Target: a transverse speed of sound of 3.29 km/s, within 0.04 km/s. Candidates: 10 crystals of the CsCl type. Method: EAM in LAMMPS 22 Jul 2025, one candidate at a time. Earlier calculations provide the volume per atom for all candidates, as listed here.

```
candidate,volume per atom (Å³)
AgMo,16.427
TiMo,16.375
TiNi,14.150
FeCo,11.373
AlNi,11.357
TaMo,16.724
AlCo,10.938
TaW,16.773
TaFe,13.844
WMo,15.899
```

Among crystals of the CsCl type, a larger volume per atom mostly goes with a lower transverse speed of sound. Earlier results show this, and the search uses it. We start with TaFe. It gives 1.85 km/s. Below the target, so we move to a smaller volume per atom. AlNi has 11.357 Å³ and gives 3.28 km/s. This is the crystal the search looked for.